TiTaC2 (R-3m): setting density by strain along [0001] under uniaxial stress

Goal: find the strain along [0001] under uniaxial stress at which the density of TiTaC2 (R-3m) reaches 9.96 g/cm³, within 0.01 g/cm³. Calculations with PBEsol in GPAW 26.7.0. Runs are possible only at -1, 0, +1 and +2 %.

At 0 % the result is 10.02 g/cm³.

Current result: too high. Because stretching a crystal usually lowers its density, +1 % is the setting to try next. The run gives 9.96 g/cm³. 9.96 g/cm³ at +1 % is within tolerance. Search closed after two runs.